Using revPBE in GPAW, I calculate the electron affinity of 12 films that contain phosphorus one at a time until one reaches 3.50 eV within 0.07 eV. Before these calculations, I relaxed the crystal structures with PBEsol. The table gives the band gap of each candidate, taken from earlier calculations.

| candidate | crystal structure | film | band gap (eV) |
|---|---|---|---|
| Al3As2P(010) | Cc | 17.9 Å | 0.98 |
| InBAsP(11-20) | P3m1 | 3.7 Å | 1.10 |
| AlGa3As2P2(010) | Cm | 9.8 Å | 0.90 |
| GaP(110) | zinc blende | 7.7 Å | 1.31 |
| Zn2PI(11-20) | R3m | 8.1 Å | 2.06 |
| Ga2InP3(010) | Imm2 | 5.9 Å | 0.28 |
| In3SbP2(11-20) | P3m1 | 6.5 Å | 0.53 |
| In2AsP(11-20) | P3m1 | 4.2 Å | 1.97 |
| CdSiP2(11-20) | R3m | 7.8 Å | 0.53 |
| Al2GaP3(11-20) | P3m1 | 5.8 Å | 0.44 |
| Al3SbAsP(010) | Cm | 4.1 Å | 1.87 |
| Ga5As3P2(010) | Cm | 7.9 Å | 1.15 |

The choice follows what earlier results show for films that contain phosphorus, namely that the electron affinity tends to fall as the band gap rises.

1. I start with Ga2InP3(010), which gives 5.01 eV.
2. Above the target. A crystal with a larger band gap comes next, Al3SbAsP(010) with 1.87 eV, giving 3.45 eV.

That matches the target of 3.50 eV within the tolerance, and I stop after two runs.